## The density of ZrHfSe4 (C2/m) as a function of biaxial strain in the (100) plane

We look for the biaxial strain in the (100) plane at which the density of ZrHfSe4 (C2/m) reaches 6.28 g/cm³, within 0.01 g/cm³, using r2SCAN+rVV10 in the unnamed code. Only the settings 0, +0.5, +1 and +1.5 % are available for runs.

At 0 %, the first result is 6.38 g/cm³. So far the result is too high. Given that stretching a crystal usually lowers its density, +0.5 % is the natural next step, and it gives 6.33 g/cm³. A straight line through the last two runs reaches the target at about +1.00 %. The nearest available setting is +1 %, which gives 6.28 g/cm³. The target of 6.28 g/cm³ is thus met within the tolerance after three runs.

The following table gives each run in turn, from first to last.

```
strain (%),density (g/cm³)
0,6.38
0.5,6.33
1,6.28
```